# Finding the biaxial strain in the (001) plane that gives TiZn (CsCl type) a desired in-plane stress

We next determine the biaxial strain in the (001) plane that gives TiZn (CsCl type) an in-plane stress of 1.44 GPa, within 0.10 GPa, through a series of PBEsol calculations in VASP. Runs are available at -1.6, -0.8, +0.8 and +1.6 % and at no other settings.

Our first calculation was done at -1.6 %. It yields -1.72 GPa.

The value so far is too low. Since more stretching needs more tensile stress, the next run moved to -0.8 %, which gave -0.94 GPa.

The linear estimate based on the last two runs is about +1.64 %. Running at +1.6 %, the nearest setting on offer, gives 1.70 GPa.

The target lies between the results at -0.8 % and +1.6 %, so we ran next at +0.8 %, between the two. It gives 1.00 GPa.

We could not find a setting within the tolerance of the target. The neighbouring settings +0.8 % and +1.6 % give results on either side of 1.44 GPa, and +1.6 % is the closer one at 1.70 GPa. A linear estimate between them reaches the target near +1.30 %.